Which pressure brings the minimum direct gap of Si3GeSn2 (I-4m2) to 0.271 eV, give or take 0.004 eV? The answer comes from PBE calculations in GPAW 26.7.0. At present, the runs are limited to 0, 1, 2 and 3 GPa.

First, at 3 GPa: 0.287 eV. A first run at the edge of the range gave a value that was too high. Because settings remain on one side only, 1 GPa is tried next. It gives 0.242 eV. A linear estimate from the previous two runs gives about 2.3 GPa. Next comes 2 GPa, the nearest available setting, with 0.271 eV. That result is close enough to 0.271 eV, and the search stops after three runs.

Each run mentioned so far is given below, in order of execution.

| pressure (GPa) | minimum direct gap (eV) |
|---|---|
| 3 | 0.287 |
| 1 | 0.242 |
| 2 | 0.271 |